In this part I wanted to find out at which biaxial strain in the (11-20) plane the band gap of In2O3 (R-3c) reaches 1.056 eV, within 0.009 eV. To answer this I ran calculations with LDA in Quantum ESPRESSO 7.5. The crystal structures used here had already been relaxed with r2SCAN. Runs were possible only at -1.5, -0.75, 0, +0.75 and +1.5 %, so I had to choose from these values.

At 0 %, where I began, the value came out as 1.102 eV. The first result was too high. To see which direction would bring it down, I also calculated at +0.75 % and got 1.056 eV. The result is within the tolerance, which ended the search after two runs.